We have 13 crystals of space group I-42m and want one with a volume per atom of 23.949 Å³, allowing 0.700 Å³. Calculations with r2SCAN-L in VASP are made for one candidate at a time.

Before any calculation, we already know the mean atomic mass of each candidate, as listed below.

```
candidate,mean atomic mass (u)
Ga2CdSiAs4,72.45
CdCu2SnSe4,84.26
Ga2CdSnAs4,83.78
CdAg2GeTe4,113.90
CdAg2SnSe4,95.34
Ga2CdPbAs4,94.84
SrLaTi2O6,41.83
Mg2InCuS4,44.40
Mg2ScCuS4,35.67
Li3PO4,14.47
SrLaNb2O6,50.83
Li3NbO4,22.22
Zn2AlAgS4,49.23
```

To choose the next candidate, we use a trend seen in earlier results for crystals of space group I-42m: where the mean atomic mass is higher, the volume per atom is mostly larger as well.

The search opens with SrLaTi2O6. Its volume per atom is 12.092 Å³. This is too low, so we turn to a crystal with a higher mean atomic mass: CdAg2SnSe4, whose mean atomic mass is 95.34 u. It gives 28.506 Å³. By a straight-line estimate, we want a mean atomic mass of about 80.48 u. The remaining candidate closest to this is Ga2CdSnAs4, at 83.78 u, and it gives 25.726 Å³. The last two results, joined by a straight line, reach the target at a mean atomic mass of roughly 76.39 u. Ga2CdSiAs4, with 72.45 u, is the nearest candidate left, and its result is 23.623 Å³. This is the crystal we were looking for, and the search ends here after four runs.